SiGe5P6 (single layer): the biaxial strain in its plane for a given film height

This search looks for the biaxial strain in its plane that gives SiGe5P6 (single layer) a film height of 4.641 Å ± 0.009 Å. The runs are made with PET-OMAD-S in UPET 0.3.1. Results can be obtained at 0, +1.2, +2.4 and +4.8 % only.

The first run, at 0 %, gives 4.831 Å. The first run used an end setting. Its result is too high. So the remaining candidates all lie on one side. The run at +1.2 % comes next. It yields 4.786 Å. The linear estimate from the last two runs is about +5.1 %. The next run uses the nearest available setting, +4.8 %, and gives 4.645 Å. This is within the tolerance. The search ends.